The minimum direct gap of MoTeSe (single layer) depends on the strain along the line at right angles to a shortest lattice vector under uniaxial stress. We seek the setting that gives 1.131 eV, within 0.006 eV, using calculations with PBE in VASP. Runs may be carried out at -1.2, 0, +1.2 and +2.4 %, and at no other settings.

The first run, at 0 %, gives 1.171 eV. This is too high. With a single run the direction is not yet known, so a second run is made at +2.4 %. It gives 1.086 eV.

From a linear estimate based on the last two runs, the target should be reached at about +1.1 %. The run at +1.2 %, the nearest possible setting, gives 1.132 eV. This lies within the tolerance of the target, and the search ends here after three runs.

The runs described above are collected in the following table, in the order in which they were carried out.

<table>
<tr><th>strain (%)</th><th>minimum direct gap (eV)</th></tr>
<tr><td>0</td><td>1.171</td></tr>
<tr><td>2.4</td><td>1.086</td></tr>
<tr><td>1.2</td><td>1.132</td></tr>
</table>